## A search among germanium-doped crystals for a given substitution energy

To find a crystal among 11 germanium-doped crystals whose substitution energy equals 2.685 eV within 0.100 eV, we calculated the substitution energy candidate by candidate using PBE in VASP.

The following table gives, for each candidate, the distance to the site's neighbours known from earlier calculations.

```
candidate	crystal structure	defect	mean distance to neighbours (Å)
ScAlAs2	R-3m	Ge-doped, cell of 28 atoms	2.7463
AlGa4B3N8	Pmm2	Ge-doped, cell of 32 atoms	1.8686
GaB2P3	I-4m2	Ge-doped, cell of 30 atoms	2.0922
LiPF6	R-3	Ge-doped, +3% biaxial strain in the (0001) plane, cell of 32 atoms	1.8201
AlGa3O6	R3	Ge-doped, cell of 40 atoms	1.9838
SnAs	rock salt	Ge-doped, cell of 32 atoms	2.8971
FeCu2SnS4	Fmm2	Ge-doped, cell of 32 atoms	2.3361
V6SiAs	Pm-3	Ge-doped, cell of 32 atoms	2.6582
AlInAs2	R3m	Ge-doped, −1.2% biaxial strain in the (0001) plane, cell of 28 atoms	2.5366
GaInO3	P6_3/mmc	Ge-doped, cell of 30 atoms	1.9001
AlGa3Sb4	Pm	Ge-doped, cell of 32 atoms	2.7552
```

Since earlier results for germanium-doped crystals show that a lower substitution energy is mostly found where the distance to the site's neighbours is larger, the search was directed accordingly.

The first candidate, Ge-doped ScAlAs2, gives a substitution energy of 0.907 eV. This is below the target, so we turned to a crystal with a smaller distance to the site's neighbours, namely Ge-doped GaB2P3 (2.0922 Å), which gives 1.172 eV. As the value lies below the target, the search continued with Ge-doped AlGa4B3N8, which has a smaller distance to the site's neighbours of 1.8686 Å and gives 2.630 eV. This crystal is therefore the one sought, and the search ended after three runs.